Among 12 crystals that contain gallium, we look for one with a c-axis lattice thermal conductivity at 300 K of 32.9 W/(m K), to within 1.0 W/(m K). Each candidate is calculated in turn with PBEsol, using the unnamed code. The following table lists the Debye temperature for each candidate, taken from earlier calculations.

| candidate | structure | elastic Debye temperature (K) |
|---|---|---|
| Ga5InSb6 | P3m1 | 238 |
| Mg2GaIn3O8 | R-3m | 478 |
| AlGaSbP | P3m1 | 336 |
| GaB2SbAs2 | P3m1 | 442 |
| Ga3In2Sb5 | I-4m2 | 224 |
| Ga7Sb3As4 | R3m | 285 |
| Ga4In3As7 | R3m | 280 |
| Ga2In5N7 | R3m | 408 |
| Ga2In5P7 | R3m | 320 |
| Ga2In5Sb7 | R3m | 205 |
| Al2GaInSb4 | P3m1 | 241 |
| AlGa4P5 | I-4m2 | 447 |

Earlier results for crystals that contain gallium show that those with a higher Debye temperature mostly have a higher c-axis lattice thermal conductivity at 300 K, and this guides the choice.

The first candidate is GaB2SbAs2, and its c-axis lattice thermal conductivity at 300 K comes out as 31.3 W/(m K).

Too low. The next candidate, AlGa4P5, has a higher Debye temperature of 447 K and gives 32.8 W/(m K).

So this is the crystal in question, and no further candidates need to be checked.